The aim is to find the biaxial strain in the (0001) plane that gives ZnGeN2 (R-3m) a band gap of 0.72 eV, to within 0.01 eV. Runs with PBEsol in ABINIT settle the question. Runs are available only at the following settings: -1, -0.5, 0, +0.5 and +1 %.

The first run, at 0 %, gives 0.77 eV. Too high so far. To find out which way to move, a second run is done at +1 %, with a result of 0.68 eV.

A linear estimate from the last two runs points to about +0.56 %. The run is made at +0.5 %, the nearest available setting, and yields 0.72 eV. That is within the tolerance, so the search ends here.